Among 13 crystals that contain zinc, one with a formation energy of −0.43 eV/atom is wanted. Results within 0.05 eV/atom count as a match. The formation energy comes from MACE-MPA-0 calculations in MACE, done for one candidate after another. Earlier calculations provide the volume per atom of all candidates. These values are listed below.

```
candidate	volume per atom (Å³)
Zn3TeO2 (Imm2)	16.382
Mg5Zn3Se8 (R3m)	20.478
EuZnTe2 (R-3m)	29.801
Y6ZnInC2 (P4/mmm)	23.391
ZnHgSeS (Pmm2)	25.207
CaMgZnN2 (P2/c)	12.931
Mg2Zn2SeS3 (P3m1)	22.699
MgZn2CuO4 (Pm)	12.247
MgZn2Cu2O5 (R3m)	12.152
Mg6ZnSe7 (R-3m)	20.607
Mg3Zn4CdS8 (Pm)	22.023
Mg3ZnO4 (P3m1)	12.225
Mg5ZnSe6 (P4/mmm)	20.586
```

We use a trend to guide the search. For crystals that contain zinc, earlier results link a larger volume per atom to a higher formation energy in most cases.

The first crystal to be calculated is Mg6ZnSe7. It gives −1.12 eV/atom. The value lies below the target. A crystal with a larger volume per atom is therefore next. This is ZnHgSeS, at 25.207 Å³. The result is −0.45 eV/atom. The result lies within the tolerance. This crystal is the answer, found after two runs.